At which share of S replaced by Se does the lattice parameter a of PtTeS (P-3m1) come to 3.818 Å, within 0.004 Å? We find out with r2SCAN+D3(BJ) in the unnamed plane-wave code. Only a fixed set of settings is available: 0, 16.7, 50, 83.3 and 100 %.

At 50 % the calculation gives 3.862 Å. This is above the target. We do not yet know the direction, so a second run at 100 % follows. It yields 3.904 Å. The step makes things worse. We reverse and try 16.7 %. This gives 3.831 Å. The last two runs give a linear estimate of about 2 %. We choose 0 %, the closest setting, and find 3.816 Å. The result is within the tolerance, so no further run is needed.